### Finding the pressure that gives ZrTaNb4N6 (C2/m) the wanted volume per atom

Goal: the pressure that brings the volume per atom of ZrTaNb4N6 (C2/m) to 11.104 Å³, within 0.010 Å³. Each run is a calculation with PET-OMat-S in UPET 0.3.1. Runs are possible only at the following settings: 0, 2.5, 5 and 7.5 GPa.

First run: at 0 GPa, the value is 11.209 Å³. The value so far is too high. Since pressure lowers the volume per atom, the next run moves to 2.5 GPa, which gives 11.109 Å³. This meets the target of 11.104 Å³ within the tolerance, which ends the search.